Finding the biaxial strain in the (11-20) plane at which La2O3 (P-3m1) reaches a set density

Aim of these runs: find the biaxial strain in the (11-20) plane at which the density of La2O3 (P-3m1) comes to 6.62 g/cm³ within 0.01 g/cm³. Method: PBE, program: CP2K 2026.2. Runs are possible at -4.5, -3, -1.5 and 0 % only, so I have to work with those points.

Run 1, at 0 %, gives 6.42 g/cm³. The last result is too low, and stretching a crystal usually lowers its density. I therefore chose −1.5 % as the next setting. Result: 6.52 g/cm³. A straight line through the last two runs reaches the target at about −3.0 %. The nearest available setting is −3 %, which gives 6.62 g/cm³. That is inside the tolerance, and I need no further runs.